This section seeks, among 10 crystals of space group P3m1 that contain sulfur, one whose transverse speed of sound is 1.324 km/s within 0.030 km/s. Each candidate is calculated in turn with PET-MAD-S 1.6+D3(BJ) in UPET. The mean atomic mass is already known for every candidate and is listed below.

```
candidate	mean atomic mass (u)
Mg3Se2S	44
Zn2Cd4TeS5	72
Cd6SeS5	76
In2CS	68
Cd2TeS	96
Zn2TeS	73
Mg2Cd4TeS5	66
Al2CS	25
Hg2TeS	140
Zn4Hg4Te5S3	112
```

The choice of the next candidate draws on earlier results for crystals of space group P3m1 that contain sulfur: there, a higher mean atomic mass mostly accompanies a lower transverse speed of sound.

1. A first calculation for In2CS yields 2.398 km/s.
2. To bring the value down, the next candidate is Zn4Hg4Te5S3, whose mean atomic mass is higher at 112 u. The result is 1.629 km/s.
3. According to a linear estimate from the last two results, the target lies at a mean atomic mass of about 129 u. Among those left, Hg2TeS is nearest (140 u) and gives 1.303 km/s.

The tolerance is satisfied, which identifies this crystal as the one the search was looking for.